### Finding the biaxial strain in the (100) plane that gives Ga3InSe4 (Cm) a chosen in-plane stress

The aim is to find the biaxial strain in the (100) plane at which Ga3InSe4 (Cm) has an in-plane stress of 1.69 GPa, within 0.20 GPa. The runs use r2SCAN+D3(BJ) in VASP. Calculations are available only at -1.6, -0.8, +0.8 and +1.6 %.

The first run is made at −0.8 %. The result is −0.90 GPa. So far the value was too low. The search moved to +0.8 % because more stretching needs more tensile stress. This run gave 0.87 GPa. A linear estimate from the last two runs puts the target near +1.54 %. The closest setting is +1.6 %, which gives 1.68 GPa. The value is within the tolerance of the target, so the search stopped.